### Determination of the biaxial strain in the (001) plane that gave KNiF3 (cubic perovskite) the wanted minimum optical phonon frequency

Calculations with CHGNet 0.3.0+D3(BJ) in the chgnet package were run to find the biaxial strain in the (001) plane that brought the minimum optical phonon frequency of KNiF3 (cubic perovskite) to 96 cm⁻¹ within 1 cm⁻¹. Runs were possible only at -0.8, 0, +0.8 and +1.6 %.

Run one was done at −0.8 % and gave 119 cm⁻¹.

The search started from an end setting, where the value was found to be too high. This left settings on one side only. +0.8 % followed and yielded 107 cm⁻¹.

By linear estimate from the two latest runs, the target lay near +2.27 %. The next run used +1.6 % and gave 96 cm⁻¹.

The result met the target of 96 cm⁻¹ within the tolerance, so no further runs were made.